**Selecting from crystals of space group Immm by formation energy**

We search 8 crystals of space group Immm for a formation energy of -0.76 eV/atom. The tolerance is 0.05 eV/atom. Candidates are calculated one after the other with SCAN in VASP.

For each candidate, the known mean atomic mass is given below.

| candidate | mean atomic mass (u) |
|---|---|
| K2PdO2 | 43 |
| Nb2NiSi2 | 60 |
| Si3SnO8 | 28 |
| K2ZnO2 | 35 |
| K2MgO2 | 27 |
| Nb2PtSi2 | 87 |
| SiGeSn2O8 | 39 |
| SiSn3O8 | 43 |

In earlier results for crystals of space group Immm, a higher formation energy mostly comes with a higher mean atomic mass. Candidates are chosen with this in mind.

For K2ZnO2, the first candidate, the formation energy is -1.33 eV/atom.

Below the target, the search moves to a higher mean atomic mass and takes Nb2NiSi2 (60 u). This gives -0.74 eV/atom.

The result is close enough to -0.76 eV/atom, so this is the crystal looked for.